**Shortest interatomic distance of KF (NiAs type) as a function of shear strain ε_yz**

We asked at which shear strain ε_yz the shortest interatomic distance of KF (NiAs type) reaches 2.635 Å, to within 0.002 Å, and answered this with r2SCAN calculations in the unnamed code. Runs could be performed only at 0, +1.11, +1.32 and +1.51 %.

A first run at +1.32 % gives 2.629 Å.

This is too low, and a single run does not show in which direction to move, so a second run was made at +1.51 %. It gives 2.626 Å.

A straight line through the last two runs reaches the target at about +0.94 %. The nearest available setting is +1.11 %, which gives 2.634 Å.

The result falls within the tolerance, which completes the search after three runs.